Among 16 crystals of space group P4/mmm, I looked for one with an elastic constant C11 of 332.90 GPa to within 10.00 GPa, running PET-OMat-S in UPET 0.3.1 on one candidate after the other.

The table lists the volume per atom for each candidate, as obtained in earlier calculations.

| candidate | volume per atom (Å³) |
|---|---|
| TiAl5Rh | 16.278 |
| FeCu | 11.815 |
| Al4Ni3Cu | 12.272 |
| Sc3GaN4 | 11.191 |
| Ti2TaNbRu4 | 15.339 |
| Sr2MnSnO6 | 12.861 |
| La2TiNiO6 | 12.185 |
| HfTiC2 | 11.462 |
| TiAl2Ag | 16.255 |
| AlCo2W | 12.743 |
| CaSm | 36.665 |
| MnFe2Pt3 | 14.290 |
| LiPdPt6 | 15.004 |
| Cd7Pb | 24.350 |
| TaCo2Ru | 12.981 |
| LaZnPt2 | 19.556 |

The choice follows a trend seen in earlier results for crystals of space group P4/mmm: those with a larger volume per atom mostly have a lower elastic constant C11.

The first candidate is AlCo2W, with an elastic constant C11 of 370.94 GPa. To bring the value down, the next candidate has a larger volume per atom: LiPdPt6 (15.004 Å³). The result is 274.08 GPa. Linearly, the last two results point to a volume per atom near 13.631 Å³. The next candidate is TaCo2Ru, whose volume per atom of 12.981 Å³ is nearest, and it gives 335.98 GPa. That result is within the tolerance of the target, so this is the crystal the search was after.